### Finding a wanted density among crystals of two elements

Among 10 crystals of two elements, I wanted to find one with a density of 8.5 g/cm³, allowing 0.2 g/cm³. Rather than calculating all of them, I computed the density with revPBE+D3(BJ) in VASP for one candidate after another. The candidates and their known mean atomic masses are as follows.

```
candidate          mean atomic mass (u)
AuW (zinc blende)                190.41
TaS2 (CdI2 type)                  81.69
La2O3 (P-62m)                     65.16
MoS2 (P6_3/mmc)                   53.36
GaN (rock salt)                   41.87
La2O3 (P6/mmm)                    65.16
MgO (rock salt)                   20.15
MoSe2 (P6_3/mmc)                  84.63
KBr (rock salt)                   59.50
MoTe2 (P6_3/mmc)                 117.05
```

Earlier results for crystals of two elements show that those with a higher mean atomic mass mostly have a higher density. I use this to guide the choice of the next candidate. For MoSe2, the first candidate, I obtain 7.4 g/cm³. This is too low, so I turned to a crystal with a higher mean atomic mass: MoTe2, whose mean atomic mass is 117.05 u. It gives 8.4 g/cm³. With this, I have found the crystal sought. The search took two runs.